The question here is at which biaxial strain in the (0001) plane the mean nearest-neighbour distance of Ge4SeS7 (P3m1) reaches 2.460 Å, within 0.002 Å. I answered it with MACE-MPA-0+D3(BJ) calculations in MACE. The calculations can only be done at 0, +1, +2 and +3 %.

At 0 %, the first run gives 2.426 Å. So far the result is too low. Since stretching a crystal usually moves its atoms apart, the next setting should be +1 %. The run with +1 % gives 2.437 Å. The last two runs define a straight line. This line reaches the target at roughly +3.1 %. The run at the nearest setting, +3 %, gives 2.461 Å. This value is close enough to 2.460 Å. No further runs are needed.